Goal: find which of 16 crystals of space group Pnma has a formation energy of −0.6475 eV/atom, within 0.0800 eV/atom. We calculate the formation energy one candidate at a time with PET-OMat-S in UPET. The mean nearest-neighbour distances of the candidates come from earlier calculations and are listed below.

```
candidate  mean nearest-neighbour distance (Å)
CsBaBr3                                   3.33
Pd2Ge                                     2.51
TaIrSi                                    2.50
TaVIr                                     2.50
CoMoSi                                    2.36
YPt                                       2.89
NiGe                                      2.36
MoAs                                      2.55
CsSrBr3                                   3.19
PtGe                                      2.51
PtWSi                                     2.40
MnIrSi                                    2.43
Mo3C                                      2.21
PdGe                                      2.52
HfTaSi                                    2.65
CoAs                                      2.31
```

Earlier results for crystals of space group Pnma show that those with a larger mean nearest-neighbour distance mostly have a lower formation energy. This guides the choice of candidates. We begin the search at PtGe, which yields −0.4635 eV/atom. Too high. We pick MoAs with a larger mean nearest-neighbour distance of 2.55 Å and obtain −0.2375 eV/atom. The value for MoAs drifts away from the target. The mean nearest-neighbour distance guides the search only in part, and we proceed. Since the value is too high, we try HfTaSi, which has a larger mean nearest-neighbour distance (2.65 Å). Result: −0.6845 eV/atom. That settles it. This crystal is the one sought, found after three runs.